The aim is to find the pressure at which WSnTe3Se (P3m1) has a mean nearest-neighbour distance of 2.808 Å to within 0.002 Å, using rev-vdW-DF2 in VASP 6.6.1. Calculations can only be run at the following settings: 0, 1, 2 and 3 GPa.

We started at 0 GPa, which gives 2.822 Å. The current value is too high. As pressure usually brings the atoms closer together, 2 GPa is the sensible next step, and it gives 2.805 Å. Since 0 GPa and 2 GPa bracket the target, the next run is at 1 GPa, which gives 2.813 Å. No setting meets the tolerance. The target of 2.808 Å lies between the results for the neighbouring settings 1 GPa and 2 GPa, but neither is close enough. The closer is 2 GPa, at 2.805 Å. A straight line between the two results reaches the target at about 1.6 GPa.